This search concerns Ba2ZrSnO6 (P4/mmm). We want the pressure at which its minimum direct gap is 5.81 eV, within 0.05 eV. All runs use GLLB-SC in GPAW 26.7.0. The structures used here come from an earlier relaxation with PBE, which is another method. Only the settings 0, 3, 6 and 12 GPa can be used for the runs.

The first run is at 0 GPa. It gives 5.53 eV. The result of the first run, at an end setting, is too low. This leaves settings on one side only. So 6 GPa is the next choice. It gives 6.10 eV. From the last two runs, a straight line points to about 2.9 GPa. We use 3 GPa, the nearest available setting. The result is 5.82 eV. This is close enough to 5.81 eV. We stop after three runs.